RuSi (P2_13): finding the thickness of a film with (001) faces that gives the wanted mean nearest-neighbour distance

This report tracks a search: we vary the thickness of a film with (001) faces for RuSi (P2_13) until its mean nearest-neighbour distance reaches 2.3932 Å within 0.0010 Å, calculating with r2SCAN in the unnamed plane-wave code. We restrict the search to 7.1, 11.8, 16.6 and 21.3 Å, since the setup allows runs at these settings only.

The first run, at 21.3 Å, gives 2.3832 Å.

At the outermost setting the first run gives a value that is too low. The remaining candidates all lie on one side, and the next run, with 16.6 Å, gives 2.3850 Å.

The last step goes the right way but not far enough, so we continue to 11.8 Å. It gives 2.3932 Å.

The value is close enough to 2.3932 Å, so no further runs follow.